# W2SeS3 (single layer): solving for the share of W replaced by Nb that yields a given lattice parameter a

At what share of W replaced by Nb does W2SeS3 (single layer) reach a lattice parameter a of 3.2993 Å, to within 0.0080 Å? To find out, we run PBEsol calculations in GPAW 26.7.0 at several settings. You can choose from 0, 25, 50, 75 and 100 %. Other settings cannot be run.

Running at 25 % first, we obtain 3.2272 Å.

Too low so far. A second run at 0 % will show which direction to take, and it gives 3.1766 Å.

The last two results, joined by a straight line, point to about 61 %. Running at the nearest available setting, 50 %, gives 3.2609 Å.

From the last two runs, a linear estimate lands at about 73 %. The closest setting we have is 75 %. There the value is 3.3017 Å.

The result falls within the tolerance, which completes the search.

The runs described above are collected below in the order they were made.

| share replaced (%) | a (Å) |
|---|---|
| 25 | 3.2272 |
| 0 | 3.1766 |
| 50 | 3.2609 |
| 75 | 3.3017 |